# Bi4As2Se3 (P-3m1): adjusting strain along [1-100] under uniaxial stress to reach a given volume per atom

Using VASP at the rev-vdW-DF2 level, we searched for the strain along [1-100] under uniaxial stress giving Bi4As2Se3 (P-3m1) a volume per atom of 28.050 Å³, within 0.020 Å³. Only -1.5, -0.75, 0, +0.75 and +1.5 % can be used as settings for the runs.

We started at 0 %, which gives 28.161 Å³.

Stretching a crystal usually gives it more volume, as is well established. With the value too high, the search moves to -0.75 % and obtains 28.083 Å³.

Since the last step did not go far enough, we went on to -1.5 %. It gives 28.004 Å³.

Neither -1.5 % nor -0.75 % gets within the tolerance of the target, although 28.050 Å³ lies between their results and the two settings are neighbours. The nearer is -0.75 %, giving 28.083 Å³. Interpolating linearly gives about -1.06 %.

The table below summarises each run in turn, in the order carried out.

```
strain (%)  volume per atom (Å³)
0                         28.161
-0.75                     28.083
-1.5                      28.004
```